Searching sheets that contain iron for a given work function

The target is a work function of 7.842 eV, with a tolerance of 0.100 eV, among 10 sheets that contain iron. Each candidate is calculated separately with PBEsol in GPAW. For each candidate, the mean nearest-neighbour distance from earlier calculations is as follows.

```
candidate,mean nearest-neighbour distance (Å)
FeCl2,2.43
FeNiO4,1.86
Ga2FeS4,2.29
TiFeCl6,2.36
FeI2,2.78
MnFeTe2,2.55
FeNi2Cl6,2.37
FeBr2,2.58
FeCuO4,1.84
V2FeO6,1.91
```

Among sheets that contain iron, a larger mean nearest-neighbour distance has mostly gone with a smaller work function in earlier results, so the next candidate is chosen accordingly.

First up is V2FeO6. Its work function comes out at 6.569 eV. Since the value falls short, a candidate with a smaller mean nearest-neighbour distance comes next. That is FeCuO4 (1.84 Å), which gives 7.839 eV. This is close enough to 7.842 eV, and the search ends here after two runs.